Which share of Cd replaced by Zn brings the bulk modulus of CdTe (zinc blende) to 45.91 GPa, within 0.50 GPa? Calculations with LDA in the unnamed plane-wave code can answer this. Please keep in mind that only 0, 25, 50, 75 and 100 % can be computed. Intermediate settings are not accessible.

At 50 %, the calculation gives 50.45 GPa. The value is above the target. Since one point does not indicate the direction, I tried 75 % next, which gave 52.82 GPa. Linearly, the target would be reached at about 2 %. The nearest setting available is 0 %, and it yields 46.24 GPa. The result is within the tolerance, which ends the search after three runs.